The question for ZrTi6N7 (R-3m) is which pressure puts its mean nearest-neighbour distance at 2.1144 Å, allowing 0.0020 Å either way. We find out with PBE calculations in VASP. Only the settings 0, 5, 10 and 20 GPa were available for the calculations.

The first run, at 0 GPa, gives 2.1405 Å. The value so far is too high. Since pressure usually brings the atoms closer together, the next setting should lie on the side that corrects this, so we try 10 GPa, which gives 2.1154 Å. Since the result now agrees with the target within the tolerance, no further runs are needed.